### Adjustment of thickness of a film with (100) faces toward a set mean nearest-neighbour distance for Pt2Si (I4/mmm)

This search sought the thickness of a film with (100) faces giving Pt2Si (I4/mmm) a mean nearest-neighbour distance of 2.431 Å, within 0.001 Å. All runs used PBEsol with VASP. Runs were possible only at 3.9, 5.9, 7.9 and 9.8 Å.

The search started at 5.9 Å, which gave 2.417 Å. Too low, but one point did not fix the direction. A second run at 3.9 Å gave 2.409 Å. The value went the wrong way. The run at 7.9 Å, on the other side, gave 2.431 Å. That met the target of 2.431 Å within the tolerance, which closed the search.